Among 10 crystals that contain iron, I looked for one with a density of 13.95 g/cm³ within 0.30 g/cm³, calculating the density with r2SCAN in GPAW for one candidate at a time. The following table lists the mean atomic mass, already known for every candidate.

```json
[
  {"candidate": "FePt", "structure": "CsCl type", "mean atomic mass (u)": 125.46},
  {"candidate": "Ti2FeCoSb2", "structure": "R3m", "mean atomic mass (u)": 75.67},
  {"candidate": "Ga4FeIr3", "structure": "Im-3m", "mean atomic mass (u)": 113.92},
  {"candidate": "AlFeCo2", "structure": "Heusler", "mean atomic mass (u)": 50.17},
  {"candidate": "Ti4FeS8", "structure": "C2/m", "mean atomic mass (u)": 38.75},
  {"candidate": "MnFeNi", "structure": "P3m1", "mean atomic mass (u)": 56.49},
  {"candidate": "TaFe3", "structure": "Fm-3m", "mean atomic mass (u)": 87.12},
  {"candidate": "BaZrFe2O6", "structure": "P4/mmm", "mean atomic mass (u)": 43.62},
  {"candidate": "TiFeTe", "structure": "half-Heusler", "mean atomic mass (u)": 77.10},
  {"candidate": "MnFeAs", "structure": "P-62m", "mean atomic mass (u)": 61.90}
]
```

The choice of candidates was guided by earlier results for crystals that contain iron, in which a higher mean atomic mass was mostly accompanied by a higher density.

My first calculation was for MnFeNi, giving 9.07 g/cm³. That is too low. Moving to a higher mean atomic mass, I calculated TaFe3, whose mean atomic mass is 87.12 u, and found 11.07 g/cm³. Since the result is below the target, the next candidate was Ga4FeIr3, with a higher mean atomic mass of 113.92 u. This gave 14.11 g/cm³. This agrees with 13.95 g/cm³ within the tolerance, so no further candidates needed to be examined.